## Tuning the density of Fe2CoPd5 (P4/mmm) by biaxial strain in the (100) plane

Problem: find the biaxial strain in the (100) plane for which the density of Fe2CoPd5 (P4/mmm) equals 10.614 g/cm³ within a tolerance of 0.020 g/cm³. Calculations use EAM in LAMMPS 22 Jul 2025. Consider only -1.5, -0.75, 0, +0.75 and +1.5 %, since runs at any other setting are not possible here.

A first calculation at 0 % gives 10.682 g/cm³. The value so far is too high. Since stretching a crystal usually lowers its density, the next setting is +0.75 %. It gives 10.601 g/cm³. The tolerance is satisfied, and the search is complete.